The question here is which biaxial strain in the (0001) plane brings the mean nearest-neighbour distance of ZrTi2WC4 (R-3m) to 2.168 Å within 0.003 Å. It is answered with MACE-MPA-0 calculations in MACE. The choice is limited to -3, -1.5, 0, +1.5 and +3 %, because runs were possible only at these settings.

A first run at 0 % results in 2.196 Å. Up to this point the value was too high. It is known that stretching a crystal usually moves its atoms apart, so the search moved to -3 % and obtained 2.169 Å. The difference from the target is within the tolerance, and the search was complete after two runs.